Which of 12 crystals of space group Fmmm reaches a transverse speed of sound of 3.08 km/s within 0.08 km/s? We answer this by calculating each candidate in turn with MACE-MPA-0 in MACE. The following table lists the mean atomic mass, known beforehand for every candidate.

| candidate | mean atomic mass (u) |
|---|---|
| PdPt3S4 | 102 |
| HfSiGe2Sn4O16 | 45 |
| Nb2Re | 124 |
| ZrSi4GeSn2O16 | 32 |
| AgW2 | 159 |
| Pd3PtS4 | 80 |
| Ba2Hf2S3O3 | 78 |
| CoNiB | 43 |
| FeCo7Ni8 | 59 |
| MnSnBi | 128 |
| MnFe4Co6Ni4Pd | 61 |
| CoMo2 | 84 |

The choice follows a trend in earlier results for crystals of space group Fmmm: a higher mean atomic mass usually comes with a lower transverse speed of sound.

The search starts with Ba2Hf2S3O3 and yields 2.90 km/s.

Since the value lies below the target, we choose a lower mean atomic mass and calculate MnFe4Co6Ni4Pd (61 u), which gives 3.04 km/s.

With this result the search finds its crystal and stops after two runs.